The biaxial strain in the (11-20) plane at which the volume per atom of ZnTe (wurtzite) equals 28.22 Å³ within 0.06 Å³ is sought. Calculations are carried out with PBEsol in the unnamed code. Only the settings 0, +1, +2 and +3 % are available for runs.

A first calculation at 0 % yields 27.91 Å³. So far the result is too low. It is known that stretching a crystal usually gives it more volume. The search is therefore moved to +2 %, and 28.63 Å³ is obtained.

From a linear estimate based on the last two results, the target is expected near +0.9 %. The closest setting that can be used is +1 %, where 28.26 Å³ is obtained. With this result inside the tolerance, the search is complete after three runs.